# Search over biaxial strain in the (0001) plane for a target mean nearest-neighbour distance in TaGe2Sb (R3m)

The aim here is to find the biaxial strain in the (0001) plane at which the mean nearest-neighbour distance of TaGe2Sb (R3m) reaches 2.6562 Å within 0.0020 Å, using r2SCAN calculations in VASP. Runs are available at 0, +1, +2 and +3 % and at no other settings, which means the setting in question can only be one of these.

Starting at 0 %, the calculation gives 2.6457 Å. It is known that stretching a crystal usually moves its atoms apart. With the current value too low, this pointed the search toward +2 %, and the run there gave 2.6665 Å. A straight line through the last two runs reaches the target at about +1.0 %, so the nearest available setting, +1 %, is taken next and gives 2.6561 Å. The result is within the tolerance of the target, which concludes the search.